Here the minimum direct gap of HfTiO4 (R-3m) should come out at 1.89 eV, within 0.01 eV. The unknown is the pressure. We search for it with PBEsol runs in VASP. We can only run the calculations at 0, 5, 10, 15 and 20 GPa.

To begin, we take 5 GPa. This yields 1.86 eV. The result lies below the target, and one run gives no direction. So we also run at 15 GPa, which gives 1.93 eV.

On a straight line through the last two results, the target lies at about 9.3 GPa. At 10 GPa, the nearest available setting, we get 1.89 eV. That is close enough to 1.89 eV. The search stops after three runs.